We search 9 crystals of space group R-3c for a band gap of 4.505 eV within 0.200 eV, running PBE0@PBE in GPAW on one candidate after another. The structures are relaxed with r2SCAN first and then used as they are.

The following table gives the mean atomic mass of every candidate.

```
candidate	mean atomic mass (u)
AgNbO3	50
InBO3	35
TaAgO3	67
NaNO3	17
TlBO3	53
InF3	43
Y2O3	45
LiNbO3	30
LiBiO3	53
```

Earlier results for crystals of space group R-3c show that a higher mean atomic mass mostly goes with a smaller band gap. This guides the choice of the next candidate.

1. The first calculation, for NaNO3, returns a band gap of 6.020 eV.
2. That is too high, so the next candidate has a higher mean atomic mass: LiNbO3, at 30 u. It gives 5.191 eV.
3. A linear estimate places the target at about 41 u in mean atomic mass, so we run InF3, whose mean atomic mass of 43 u is nearest. The result is 7.167 eV.
4. Against expectation, InF3 shifts the result away from the target. We conclude that mean atomic mass alone does not control it and continue. To bring the value down, we pick a crystal with a higher mean atomic mass, TaAgO3 at 67 u. It gives 4.555 eV.

This crystal satisfies the target of 4.505 eV within the tolerance, and the search closes after four runs.